The question here is at which biaxial strain in the (110) plane the density of LaGa6Pd (P4/mmm) reaches 7.09 g/cm³, within 0.01 g/cm³. We answer it with PBE calculations in GPAW. Runs can be done at -3.6, -2.4, -1.2 and 0 %, but not at any setting in between or beyond.

At 0 %, the first result is 7.02 g/cm³.

Physics helps here: stretching a crystal usually lowers its density. As the current value is too low, we move to −1.2 %. The result is 7.09 g/cm³. With 7.09 g/cm³ at −1.2 %, the target of 7.09 g/cm³ is met after two runs.